Calculations with r2SCAN+D3(BJ), run in the unnamed plane-wave code, are used to find the pressure at which NbSn3S8 (P-3m1) has a density of 4.459 g/cm³ to within 0.010 g/cm³. No settings other than 0, 0.5, 1 and 2 GPa are available for calculation.

The search starts at 0 GPa, which gives 4.325 g/cm³. Current value: too low. As pressure raises the density, the search turns to 1 GPa, which returns 4.463 g/cm³. The result is close enough to the target, and no further runs are needed.